Effective electron mass as a criterion for choosing among crystals of space group P2_1/m

This entry searches 12 crystals of space group P2_1/m for an effective electron mass of 0.853 mₑ, allowing a deviation of 0.030 mₑ. Each candidate is calculated separately with r2SCAN+D3(BJ) in the unnamed plane-wave code. The table below gives, for each candidate, the band gap obtained in earlier calculations.

```
candidate  band gap (eV)
Ga3InSe4           1.220
SrAgBiSe3          1.221
Lu2Si2O7           5.735
GeSn2N4            1.042
ZnSnO2             1.186
La2Si2O7           5.530
SiH9C3Cl           6.473
SnH9C3Br           4.889
ThS3               2.234
SnH9C3Cl           5.192
MgSnO2             2.068
PbH9C3Cl           4.110
```

For crystals of space group P2_1/m, previous results indicate that the effective electron mass is mostly larger where the band gap is larger. The choice of the next candidate is based on this trend.

For ZnSnO2, the first candidate, the calculation yields 0.382 mₑ. Since the value is too low, La2Si2O7 is calculated next, its band gap (5.530 eV) being larger. The result is 0.857 mₑ. This crystal therefore meets the requirement, and the search ends.